**Finding the biaxial strain in the (001) plane that gives GeO2 (rutile) a chosen maximum zone-centre phonon frequency without LO shift**

The task is to find the biaxial strain in the (001) plane at which GeO2 (rutile) has a maximum zone-centre phonon frequency without LO shift of 767.1 cm⁻¹, within 2.0 cm⁻¹, using PBE in VASP 6.6.1. The choice is limited to 0, +0.5, +1 and +1.5 %, since runs are possible only there.

The first run, at 0 %, gives 786.0 cm⁻¹.
At the first setting, which lies at one end of those available, the value is too high. It follows that the next candidate is +1 %. This run gives 769.9 cm⁻¹.
Since the last step fell short, the search moves on to +1.5 %, which gives 762.2 cm⁻¹.
The neighbouring settings +1 % and +1.5 % bracket the target of 767.1 cm⁻¹, but neither result lies within the tolerance. The closest is +1 %, with 769.9 cm⁻¹. A straight line between the two results reaches the target at about +1.18 %.

For reference, the runs are listed below in the order they were made.

```json
[
  {"strain (%)": 0, "max. phonon at Γ, no LO shift (cm⁻¹)": 786.0},
  {"strain (%)": 1, "max. phonon at Γ, no LO shift (cm⁻¹)": 769.9},
  {"strain (%)": 1.5, "max. phonon at Γ, no LO shift (cm⁻¹)": 762.2}
]
```